Setting the maximum zone-centre phonon frequency without LO shift of TiAlMoC (P-3m1) by pressure

Using UPET at the PET-OMat-S level, we searched for the pressure giving TiAlMoC (P-3m1) a maximum zone-centre phonon frequency without LO shift of 659.7 cm⁻¹, within 1.0 cm⁻¹. We can carry out calculations at 0, 2, 4 and 6 GPa, and at no other settings.

The first run, at 0 GPa, gives 655.1 cm⁻¹.
Starting from an extreme setting gave a value below the target. That leaves only the settings on one side, and 2 GPa comes next, at 662.5 cm⁻¹.
659.7 cm⁻¹ falls between the results for 0 GPa and 2 GPa, two adjacent settings, but neither result is within the tolerance, so no setting qualifies. The best is 2 GPa, with 662.5 cm⁻¹. A straight line between them meets the target at roughly 1.2 GPa.